This search goes through 13 crystals that contain potassium to find one with a band gap of 8.05 eV, within 0.30 eV. The band gap is calculated for one candidate at a time, using HSE03 in VASP 6.6.1. These calculations start from structures that had already been relaxed with r2SCAN.

Known mean atomic mass of the candidates:

\begin{tabular}{lrr}
\hline
candidate & structure & mean atomic mass (u) \\
\hline
KTlAg6Se4 & Cm & 100.55 \\
KScZr2O6 & Amm2 & 36.25 \\
K2TaSbO6 & P4/mmm & 47.69 \\
K6Si2O7 & P2\_1/c & 26.85 \\
KLaHfTiO6 & F-43m & 50.04 \\
KBe2BO3F2 & R-3c & 17.10 \\
K3NaTe2O8 & P-3m1 & 37.39 \\
K2SnI6 & P4/mnc & 106.48 \\
KScSn2O6 & Amm2 & 41.75 \\
K2TiWO6 & P4/mmm & 40.59 \\
K2IrF6 & P-3m1 & 42.71 \\
K2TiF6 & P-3m1 & 26.67 \\
K2GeF6 & P-3m1 & 29.42 \\
\hline
\end{tabular}

Among crystals that contain potassium, a higher mean atomic mass has mostly gone together with a smaller band gap in earlier results, which helps guide the choice here.

1. We start with K2TiWO6, which gives 0.00 eV.
2. To bring the value up, we choose a crystal with a lower mean atomic mass, namely KBe2BO3F2 (17.10 u). The result is 7.89 eV.

This crystal meets the target of 8.05 eV within the tolerance, and the search ends.